Which of the crystals that contain sulfur had the effective electron mass we wanted

The question was which of 10 crystals that contain sulfur had an effective electron mass of 0.53 mₑ, within 0.03 mₑ. We calculated the effective electron mass one candidate at a time, with PBE in VASP 6.6.1. Here is the band gap for each candidate, as known from earlier calculations.

```
candidate,band gap (eV)
Al5AuS8 (F-43m),1.1
Mg6CdS7 (R-3m),1.9
Zn3CdSe2S2 (Fmm2),1.2
Al2Cu2Se3S (C2),1.0
Hf4Te3SO20 (Pm),1.5
HfSO5 (Pnma),4.2
Zn2Hg2SnS5 (Imm2),0.8
KCrSeS (R3m),1.0
Si2SeS3 (C2),2.9
Mg2Pb4SeS5 (P3m1),1.3
```

Among crystals that contain sulfur, earlier results showed a larger band gap mostly going with a larger effective electron mass, and that guided which candidate we picked.

The first candidate was Zn3CdSe2S2, and its effective electron mass came out as 0.11 mₑ. The value was too low. Next came Mg6CdS7, a crystal with a larger band gap (1.9 eV), and it gave 0.43 mₑ. Since the result was below the target, we moved to a larger band gap and took Si2SeS3 (2.9 eV), which gave 0.54 mₑ. That matched 0.53 mₑ, which made this the crystal we had been after.